For ZnCo3F8 (P2/m), the strain along [010] under uniaxial stress is adjusted until the mean nearest-neighbour distance comes to 2.0476 Å, within 0.0020 Å. The mean nearest-neighbour distance is calculated with PBE in VASP 6.6.1. Runs are available only at -3, -1.5, 0, +1.5 and +3 %.

At 0 %, the first run gives 2.0331 Å. The result is too low. To learn the direction, a second run is made at +3 %. It gives 2.0152 Å. A linear estimate from the last two runs puts the target near -2.4 %. The closest setting is -3 %, which gives 2.0465 Å. This is within the tolerance of the target, so the search stops.